The aim is to find, among 13 crystals that contain tellurium, one with a band gap of 3.835 eV to within 0.100 eV. I compute the band gap for one candidate at a time using MS2 in GPAW 26.7.0. For the crystal structures, I relied on a prior relaxation performed with PBEsol. Below, the candidates are listed with their mean atomic mass, which is already known.

| candidate | structure | mean atomic mass (u) |
|---|---|---|
| Al6TeO12 | R-3 | 25.34 |
| ZnCd2Te3 | I-4m2 | 112.17 |
| TaAg3Te2Se2 | Cmm2 | 114.71 |
| NaAsTeSe | P3m1 | 76.12 |
| Zn2CdHgTe4 | P3m1 | 119.27 |
| KNaLi2Te2 | Pmma | 55.19 |
| InCuTeO | Pmm2 | 80.49 |
| CdTe | wurtzite | 120.00 |
| Hg3Te2S | P3m1 | 148.17 |
| GeSnTeS | R3m | 87.75 |
| AuSbTe2 | P3m1 | 143.48 |
| ZnCd2Te2Se | P3m1 | 104.06 |
| CdTe | P6_222 | 120.00 |

In earlier results for crystals that contain tellurium, candidates with a higher mean atomic mass mostly showed a smaller band gap. I choose the next candidate accordingly. I start with KNaLi2Te2, whose band gap comes out as 2.572 eV. The result falls short of the target. I therefore choose Al6TeO12, whose mean atomic mass is lower at 25.34 u, and obtain 3.891 eV. This crystal matches the target of 3.835 eV within the tolerance, so it is the one I was looking for. The search took two runs.